The question for Hf (hcp) is at which biaxial strain in the (10-10) plane its volume per atom reaches 21.492 Å³, within 0.040 Å³. I am answering it with PBEsol calculations in GPAW 26.7.0. Runs are possible only at -1.5, -0.75, 0, +0.75 and +1.5 %, so the answer has to come from these settings.

I started at 0 %, which gives 21.679 Å³. The value so far was too high. Since stretching a crystal usually gives it more volume, I moved to −0.75 %, on the side this points to, and obtained 21.471 Å³. This is within the tolerance, so I stopped the search after two runs.